Screening crystals of space group I4/mmm for a target maximum zone-centre phonon frequency without LO shift

This search covers 14 crystals of space group I4/mmm, and the aim is a maximum zone-centre phonon frequency without LO shift of 807.6 cm⁻¹ within 30.0 cm⁻¹. Candidates are calculated one by one with PBEsol in VASP. Listed below is the mean nearest-neighbour distance of every candidate, as obtained in earlier calculations.

| candidate | mean nearest-neighbour distance (Å) |
|---|---|
| TiNb2N3 | 2.131 |
| CuPt2 | 2.634 |
| LaNi2B2C | 1.887 |
| ScAu2 | 2.850 |
| SrAg2Ge2 | 2.711 |
| YAu2 | 2.974 |
| Sr2SiO4 | 2.024 |
| Sr4Sb2O | 2.828 |
| Hf2N2O | 2.012 |
| Sb2SeO2 | 2.427 |
| Sn3TeSe2 | 2.974 |
| Li3Zn | 2.786 |
| SrCu2Se2 | 2.630 |
| Ca2ZnCl2O2 | 2.314 |

For crystals of space group I4/mmm, earlier results point to a link: a larger mean nearest-neighbour distance usually comes with a lower maximum zone-centre phonon frequency without LO shift. The search uses this as a guide.

First in line is ScAu2, whose maximum zone-centre phonon frequency without LO shift is 219.5 cm⁻¹. The value lies below the target, so the search turns to a smaller mean nearest-neighbour distance and takes TiNb2N3, at 2.131 Å. This gives 594.2 cm⁻¹. Too low. Next comes LaNi2B2C, whose mean nearest-neighbour distance is smaller, at 1.887 Å, and its result is 1275.0 cm⁻¹. From a linear estimate through the last two results, the target lies near a mean nearest-neighbour distance of 2.055 Å. The closest remaining candidate is Sr2SiO4, at 2.024 Å, which gives 610.8 cm⁻¹. A straight line through the last two results puts the target at a mean nearest-neighbour distance of about 1.983 Å. Of those left, Hf2N2O comes nearest (2.012 Å), and it gives 811.1 cm⁻¹. Here the search stops, since this crystal meets the target within the tolerance.